BaSnF4 (P4/nmm): adjusting strain along [110] under uniaxial stress to reach a chosen volume per atom

Using PBE+D3(BJ) in VASP 6.6.1, we look for the strain along [110] under uniaxial stress at which the volume per atom of BaSnF4 (P4/nmm) comes to 17.646 Å³, with a tolerance of 0.004 Å³. For this question, the available settings are 0, +1, +2 and +3 %, and we cannot compute any values in between.

We start at 0 % and obtain 17.585 Å³. So far the result is too low. We know that stretching a crystal usually gives it more volume. This points to +1 %, which yields 17.616 Å³. We fit a straight line to the last two runs and find the target at roughly +2.0 %. Running at +2 %, the nearest available setting, gives 17.644 Å³. The search stops here, with three runs in total, because this value matches 17.646 Å³ closely enough.